The task is to find, among 14 crystals that contain bismuth, a crystal whose elastic constant C33 lies within 8.00 GPa of 80.77 GPa. Candidates are calculated one after the other with MACE-MPA-0 in MACE.

The following table lists the formation energy of each candidate, taken from earlier calculations.

```
candidate,structure,formation energy (eV/atom)
CdBi2O6,P4_2/mnm,-1.033
BaAuBi,P6_3/mmc,-0.799
YMnBi2,I4/mmm,-0.281
ZnNiBi2,P-3m1,-0.027
NiBi4,P4/nbm,0.022
Li2BiSbO6,R3,-1.591
ScInBi2O6,R3,-2.030
RuBiO3,R3c,-1.102
NiAuBi2,P-3m1,-0.071
AlNi3Bi,P-6m2,-0.014
InCuSnBi,P3m1,0.061
LiSn2BiO6,P4/mmm,-1.533
AlBiAsP,P3m1,-0.119
TiAlBi2O6,P4/mmm,-2.140
```

Since earlier results for crystals that contain bismuth show that those with a higher formation energy mostly have a lower elastic constant C33, the formation energy of each candidate offered a guide to where its elastic constant C33 would lie.

The search starts with ScInBi2O6, which gives an elastic constant C33 of 118.30 GPa. With the value too high, a candidate with a higher formation energy follows. Li2BiSbO6, whose formation energy is -1.591 eV/atom, gives 87.81 GPa. Li2BiSbO6 meets the target with 87.81 GPa, after two runs.